Among 12 crystals that contain phosphorus, the aim is to find one whose mean nearest-neighbour distance equals 2.184 Å to within 0.020 Å. Candidates are calculated one after another with PBEsol in VASP.

The table below lists each candidate together with its mean atomic mass, which is known beforehand.

| candidate | mean atomic mass (u) |
|---|---|
| Ga2AsP (Ima2) | 61.3 |
| Al3Ga5As4P4 (R3m) | 53.3 |
| Li9P2N (R-3m) | 11.5 |
| NaLiFe2P2 (P4mm) | 33.9 |
| Mg2PCl (R3m) | 28.8 |
| Li2CuPS4 (I-4) | 29.6 |
| Al2In3AsP4 (R3m) | 59.7 |
| In2AsP (Ama2) | 83.9 |
| GaIn3P4 (R3m) | 67.3 |
| InP (wurtzite) | 72.9 |
| Al3Ga2In3As6P2 (Pm) | 67.3 |
| CsSc2P2 (I4/mmm) | 57.0 |

The choice of candidates is guided by earlier results for crystals that contain phosphorus, in which a higher mean atomic mass mostly coincides with a larger mean nearest-neighbour distance.

The calculation for Al3Ga2In3As6P2, taken first, yields 2.450 Å. To bring the value down, the next candidate is Li2CuPS4, with a lower mean atomic mass of 29.6 u. Its result is 2.180 Å. With this result the search for a crystal matching 2.184 Å is complete.